The target is a mean nearest-neighbour distance of 2.159 Å for V2SiC (R-3m), with a tolerance of 0.001 Å. The setting varied is the biaxial strain in the (0001) plane. Each run uses PBEsol in Quantum ESPRESSO. Calculations are available only at 0, +0.75, +1.5 and +2.25 %.

At 0 %, the first run gives 2.152 Å. A result that is too low calls for a change of setting. The change is chosen because stretching a crystal usually moves its atoms apart. +0.75 % is taken next. It yields 2.156 Å. By a straight line through the last two results, the target lies at about +1.31 %. Of the available settings, +1.5 % is nearest. It yields 2.159 Å. The tolerance is met. The search took three runs in total.